On the biaxial strain in the (001) plane required for a prescribed volume per atom of BaSr3O4 (Pm-3m)

The aim is to identify the biaxial strain in the (001) plane for which BaSr3O4 (Pm-3m) exhibits a volume per atom of 17.753 Å³ within 0.060 Å³. The calculations employ rigid-ion Morse as implemented in LAMMPS 22 Jul 2025. Calculations could be carried out only at -2, -1, 0, +1 and +2 %.

We begin at 0 %, which gives 18.049 Å³. The current value is too high. As stretching a crystal usually gives it more volume, the appropriate next setting is -1 %, for which the calculation returned 17.746 Å³. With this result inside the tolerance, the search is complete after two runs in total. From the interpolated results, exactly 17.753 Å³ corresponds to a setting of about -0.98 %.